# MgZnO2 (Pmn2_1): adjusting the thickness of a film with (100) faces to reach a given electron affinity

The task is to find the thickness of a film with (100) faces at which MgZnO2 (Pmn2_1) has an electron affinity of 3.34 eV, to within 0.01 eV, using calculations with PBE+D3(BJ) in SIESTA. Before these calculations, all structures were relaxed with a different method, PBE. Keep in mind that runs are available only at 5, 6.6, 8.3 and 9.9 Å, so the answer has to be one of these values.

Our first run is at 9.9 Å, and it comes out at 3.45 eV.

Since the first run already sat at an end of the range and came out too high, the search can only move the other way. 6.6 Å gives 3.34 eV. This lies within the tolerance of the target, so the search ends here.